**Screening crystals of space group Pmm2 by density of states near the Fermi level**

The aim is to find, among 11 crystals of space group Pmm2, one with a density of states near the Fermi level of 0.96 states/eV per atom, give or take 0.04 states/eV per atom. Candidates are calculated one by one with PBE in Quantum ESPRESSO 7.5. For every candidate, earlier calculations provide the mean nearest-neighbour distance, listed below.

<table>
<tr><th>candidate</th><th>mean nearest-neighbour distance (Å)</th></tr>
<tr><td>TaNbPtRu5</td><td>2.74</td></tr>
<tr><td>Nb3MoCN3</td><td>2.17</td></tr>
<tr><td>TiNi3Cu3W</td><td>2.52</td></tr>
<tr><td>Ta5NbPtIr</td><td>2.65</td></tr>
<tr><td>Ni2SiGe</td><td>2.36</td></tr>
<tr><td>VWCN</td><td>2.14</td></tr>
<tr><td>TaNbN2</td><td>2.23</td></tr>
<tr><td>Zr2TiVSi4</td><td>2.60</td></tr>
<tr><td>NiCuIrRu</td><td>2.57</td></tr>
<tr><td>NbPtIrMo5</td><td>2.57</td></tr>
<tr><td>Ba2HgGeO5</td><td>2.13</td></tr>
</table>

Among crystals of space group Pmm2, a larger mean nearest-neighbour distance has mostly gone with a higher density of states near the Fermi level in earlier results. That is used here to pick candidates.

For the first candidate, Nb3MoCN3, the calculated density of states near the Fermi level is 0.48 states/eV per atom. Since the value falls short, we turn to TiNi3Cu3W, with a larger mean nearest-neighbour distance of 2.52 Å. The result is 0.86 states/eV per atom. Joining the last two results with a straight line suggests a mean nearest-neighbour distance near 2.61 Å. Among those left, Zr2TiVSi4 is nearest with 2.60 Å. It comes out at 0.57 states/eV per atom. Against the rule of thumb, Zr2TiVSi4 took the result further from the target. Clearly mean nearest-neighbour distance is not the whole story, and we continue. Since the value falls short, we turn to TaNbPtRu5, with a larger mean nearest-neighbour distance of 2.74 Å. The result is 0.96 states/eV per atom. That is a match, which ends the search after four runs.